The question here is which strain along [1-100] under uniaxial stress brings the minimum direct gap of GaSe (P6_3/mmc) to 1.429 eV, within 0.010 eV. We answer it with r2SCAN+D3(BJ) calculations in the unnamed code. Runs are possible at -1.5, -0.75, 0, +0.75 and +1.5 %, and at no other settings.

A first calculation at 0 % yields 1.498 eV.

That lies above the target. To see which way to go, a second run is made at +1.5 %, and it gives 1.348 eV.

The linear estimate from the last two runs is about +0.69 %. The nearest setting to that is +0.75 %, and the run there gives 1.424 eV.

That is within the tolerance, so the search ends here after three runs.

The table below lists every run described above, in the order in which they were made.

```
strain (%)  minimum direct gap (eV)
0                             1.498
1.5                           1.348
0.75                          1.424
```